Which of 12 crystals that contain magnesium comes to an elastic constant C33 of 128.04 GPa, give or take 3.00 GPa? To find out, PET-MAD-S 1.6 calculations in UPET are run for one candidate at a time. For each candidate the mean nearest-neighbour distance is already known from earlier calculations, and these values are collected in the following table.

| candidate | mean nearest-neighbour distance (Å) |
|---|---|
| MgO (wurtzite) | 1.97 |
| Mg5TeSe4 (I-4m2) | 2.61 |
| Mg3Be2Se4S (I-4m2) | 2.39 |
| MgHgTeSe (P3m1) | 2.67 |
| MgPb2Se3 (P-3m1) | 2.93 |
| MgZnSnSe4 (I-4) | 2.49 |
| Mg2ZnHgTe4 (R3m) | 2.75 |
| K2Mg2SbP (P4mm) | 2.99 |
| MgZnSe2 (P3m1) | 2.49 |
| MgZn2Cd3S6 (P3m1) | 2.42 |
| MgH2 (rutile) | 1.92 |
| Mg2PBr (P3m1) | 2.57 |

The choice is guided by earlier results for crystals that contain magnesium, in which the elastic constant C33 mostly falls as the mean nearest-neighbour distance rises.

1. The search opens with MgO, for which the result is 109.87 GPa.
2. The value is too low, which points to a smaller mean nearest-neighbour distance. The next choice, MgH2 at 1.92 Å, yields 129.16 GPa.

With this the result falls inside the tolerance, which identifies the crystal that was looked for.